We want to know at which strain along [100] under uniaxial stress the volume per atom of BaGeP2O8 (C2/m) comes to 12.97 Å³, allowing 0.01 Å³ either way. PBEsol calculations in VASP will tell us. The settings you can choose from are -3, -2, -1 and 0 %, and nothing in between can be run.

The first run, at 0 %, gives 13.07 Å³. So far the value is too high. Since stretching a crystal usually gives it more volume, the next run uses -2 %, which gives 12.88 Å³. The linear estimate from the last two runs is about -1.1 %. Of the available settings, -1 % is nearest. It gives 12.97 Å³. The result is within the tolerance, and the search is finished after three runs.